# Biaxial strain in the (0001) plane as a means of setting the maximum zone-centre phonon frequency without LO shift of CaZrO3 (P3m1)

Using SevenNet at the SevenNet-l3i5+D3(BJ) level, we search for the biaxial strain in the (0001) plane at which the maximum zone-centre phonon frequency without LO shift of CaZrO3 (P3m1) equals 626.00 cm⁻¹ within 0.80 cm⁻¹. Runs could be performed exclusively at -2, -1, 0, +1 and +2 %, and no intermediate settings were considered.

At -1 %, the first result is 620.47 cm⁻¹. The value lies below the target. To establish the direction of change, a second run at -2 % is made, giving 616.22 cm⁻¹. A linear estimate from the last two runs gives about +0.3 %. The nearest setting that can be used is 0 %, yielding 624.59 cm⁻¹. The direction was right but the step too small. A run at +2 %, further along, gives 632.25 cm⁻¹. With the target enclosed by the results at 0 % and +2 %, we proceed to +1 %, which lies between them, and obtain 628.51 cm⁻¹. The target of 626.00 cm⁻¹ lies between the results for 0 % and +1 %, which are neighbouring settings, but neither result falls within the tolerance. The closer of the two is 0 %, at 624.59 cm⁻¹. Linear interpolation between them reaches the target at approximately +0.4 %.